# Adjusting the biaxial strain in the (001) plane to reach a set density of states near the Fermi level in Si5Pb3 (Pmm2)

To establish the biaxial strain in the (001) plane that gives Si5Pb3 (Pmm2) a density of states near the Fermi level of 0.229 states/eV per atom (tolerance 0.004 states/eV per atom), a series of PBE calculations was performed with CP2K. Runs are available at -2, -1, 0, +1 and +2 % and at no other settings.

The search started at -1 %, where the value obtained was 0.274 states/eV per atom.

The value is too high, and one point alone does not indicate the direction of the trend. A second run at -2 % gave 0.305 states/eV per atom.

A linear estimate based on the last two runs places the target near +0.5 %. We therefore calculated at 0 %, the closest available setting, and obtained 0.249 states/eV per atom.

A straight line through the last two points reaches the target at about +0.7 %. The nearest available setting is +1 %, which gave 0.231 states/eV per atom.

The result is within the tolerance, and no further runs were needed. In total the search took four runs.

A complete record of these runs, given in the order in which they were performed, appears in the table below.

```
strain (%)  DOS within 0.2 eV of the Fermi level (states/eV per atom)
-1                                                              0.274
-2                                                              0.305
0                                                               0.249
1                                                               0.231
```